Finding the pressure that gives AgRu (Cmmm) a chosen lattice parameter b

Calculations with PBEsol in VASP are used to find out at which pressure the lattice parameter b of AgRu (Cmmm) equals 4.4984 Å, within 0.0030 Å. Only the following settings are available for runs: 0, 3, 6 and 9 GPa.

Starting at 6 GPa, we find 4.5180 Å.
Our current result is too high. We know that pressure usually shortens the lattice parameters, and this tells us to move to 9 GPa. There the value is 4.4977 Å.
The value falls within the tolerance, so no further runs are needed. In all, the search took two runs.
Interpolated between the runs, the value would equal 4.4984 Å at roughly 8.90 GPa.